Among 12 crystals that contain lithium, we look for a refractive index of 1.60, with a tolerance of 0.03. The refractive index is calculated with r2SCAN+D4 in the unnamed plane-wave code, one crystal after another. From earlier calculations, the candidates have the following minimum direct gaps.

| candidate | minimum direct gap (eV) |
|---|---|
| LiH2N (I-4) | 4.14 |
| Li4AsH (I4_1/a) | 1.79 |
| LiMg2InS4 (I-42m) | 3.32 |
| Li4PH (I4_1/a) | 2.02 |
| LiGaSe2 (I-42d) | 2.75 |
| LiAlSe2 (I-42d) | 3.51 |
| Li3SI (R3) | 4.14 |
| Li2O (antifluorite) | 6.27 |
| LiAlS2 (P6_3/mmc) | 2.84 |
| Li4HN (I4_1/a) | 2.85 |
| Li3N (P6/mmm) | 1.72 |
| LiInSe2 (I-42d) | 2.15 |

Earlier work on crystals that contain lithium shows that their refractive indices mostly fall as their minimum direct gaps grow, so the minimum direct gap of a candidate is a fair guide to its refractive index.

The search begins with Li3N. Its calculated refractive index is 2.26.

This is too high, so we go to a crystal with a larger minimum direct gap: LiH2N, whose minimum direct gap is 4.14 eV. It gives 1.62.

This crystal is the one we were looking for.